# Selecting among crystals of space group Pmm2 that contain copper a crystal with a chosen maximum zone-centre phonon frequency without LO shift

In this example we ask which of 11 crystals of space group Pmm2 that contain copper has a maximum zone-centre phonon frequency without LO shift of 278 cm⁻¹, within 4 cm⁻¹. The maximum zone-centre phonon frequency without LO shift is calculated for one candidate at a time, using PET-OMat-S in UPET 0.3.1.

Before we begin, it is helpful to see the volume per atom of each candidate. The values in the table come from earlier calculations.

```
candidate,volume per atom (Å³)
TiNbAl2Cu4,14.189
CoCuAgSn,15.406
NiCuAuSn,15.664
Co3Ni2Cu3,11.160
In4CuAg3,20.791
Cu3Ag3SnBi,18.091
CoCu2RhIr2,13.081
CoCu,11.337
ZnNiCuPt,13.017
In3Cu4Sn,18.250
In3Cu2Ag2Sn,20.287
```

For crystals of space group Pmm2 that contain copper, earlier results suggest a simple rule: where the volume per atom is larger, the maximum zone-centre phonon frequency without LO shift is mostly lower. We let this rule guide the search.

1. We begin with In3Cu4Sn. Its maximum zone-centre phonon frequency without LO shift comes out as 187 cm⁻¹.
2. Since the value is too low, the next candidate should have a smaller volume per atom. We take CoCu2RhIr2 (13.081 Å³) and find 235 cm⁻¹.
3. Because this is too low, the next run is for Co3Ni2Cu3, a crystal with a smaller volume per atom (11.160 Å³). It yields 277 cm⁻¹.

This is the crystal we were looking for, and the search ends here after three runs.